The task is to find the pressure at which AlFeO3 (R32) has a volume per atom of 9.385 Å³, within 0.010 Å³. Calculations with PET-OMat-S, run in UPET 0.3.1, provide the answer. The available runs cover 0, 2, 4 and 6 GPa and nothing in between.

The search opens at 0 GPa, where the result is 9.640 Å³. It is known that pressure lowers the volume per atom. With the current value too high, the search moves to 2 GPa and obtains 9.550 Å³. A linear estimate based on the last two runs lands at about 5.7 GPa, so the next run uses 6 GPa, the nearest available setting. It gives 9.380 Å³. The value meets the target of 9.385 Å³ within the tolerance. The search is complete after three runs.